Objective: identify which of 8 crystals that contain boron has a band gap of 1.395 eV, within 0.100 eV. The band gap is calculated for one candidate at a time with r2SCAN+D3(BJ) in VASP. Atomic positions and cell parameters were taken from a preceding PBEsol relaxation. Each candidate is listed with its mean atomic mass, which does not need to be calculated.

| candidate | mean atomic mass (u) |
|---|---|
| KCd2BO3F2 (R32) | 40 |
| GaBSb2 (R3m) | 81 |
| BP (zinc blende) | 21 |
| KMg2BO3F2 (R32) | 21 |
| AlBSbN (Pmc2_1) | 43 |
| AlBAsN (Pmc2_1) | 32 |
| LaBN2 (P-1) | 44 |
| GaB3Sb2As2 (P3m1) | 62 |

The choice is guided by earlier results for crystals that contain boron: in these, the band gap is mostly smaller where the mean atomic mass is higher.

Candidate 1: AlBSbN. Calculated band gap: 0.000 eV. To raise the result, AlBAsN is chosen, whose mean atomic mass is lower (32 u). Its value is 0.441 eV. Below target. Selecting a lower mean atomic mass: BP, mean atomic mass 21 u, result 1.428 eV. The result agrees with the target of 1.395 eV within the tolerance. This crystal is therefore the one sought, found after three runs.